We determine the thickness of a hydrogen-capped film with (001) faces at which the electron affinity of Ge (diamond) reaches 3.600 eV within 0.030 eV, using PBE calculations in GPAW 26.7.0 with local orbitals. All structures had previously been relaxed at the PBEsol level. Within this study, simulations are restricted to 4.3, 8.5, 12.8 and 17.1 Å.

Starting from 8.5 Å, the result is 3.324 eV.

This is too low, and one run does not indicate the direction, so a second run at 4.3 Å follows. It gives 2.967 eV.

Going back the other way to 12.8 Å gives 3.472 eV.

The last step went the right way but not far enough, so 17.1 Å is next. It gives 3.593 eV.

With 3.593 eV at 17.1 Å, the target of 3.600 eV is reached in four runs.